Here is a search problem. Which of these 13 crystals that contain tantalum has an effective hole mass of 2.193 mₑ to within 0.070 mₑ? We answer it with CP2K at the PBE level, one candidate after another. Keep in mind that the geometries come from an earlier relaxation with r2SCAN.

Here is the band gap of each candidate, taken from earlier calculations.

```
candidate          band gap (eV)
TaPb2BiO6 (C2/m)           1.710
TaAu3Te2S2 (Cmm2)          0.677
YHf2TaO8 (I-4)             3.920
La3Y3TaNbO14 (P1)          3.215
TaAgO3 (Fd-3m)             1.033
YTaO4 (P-4m2)              2.454
Lu2TaNbO8 (P2)             3.532
ScTaPb2O6 (C2/m)           2.308
La2TaAlO7 (Cmmm)           0.668
LaTaO4 (P-4m2)             2.068
Ta5NbO15 (P1)              2.893
TaNb5O15 (P1)              2.632
TaNbAl2O8 (Cmmm)           1.532
```

To choose the next candidate, we use a trend from earlier results for crystals that contain tantalum: where the band gap is larger, the effective hole mass is mostly larger too.

Our first calculation is for La2TaAlO7, and it gives an effective hole mass of 1.333 mₑ. Being below the target, the result points to a larger band gap. For TaAgO3 (band gap 1.033 eV), the calculation gave 1.093 mₑ. So TaAgO3 did not behave as the rule of thumb predicts. The band gap does not tell the whole story, but we continue the search. Since the result is too low, TaPb2BiO6 comes next. Its band gap of 1.710 eV is larger. The calculation gives 0.490 mₑ. This time the rule of thumb failed: TaPb2BiO6 took us further from the target. The band gap alone does not decide the outcome. Since the result is too low, Ta5NbO15 comes next. Its band gap of 2.893 eV is larger. The calculation gives 2.153 mₑ. This is within the tolerance. The answer is Ta5NbO15, with 2.153 mₑ, found after four runs.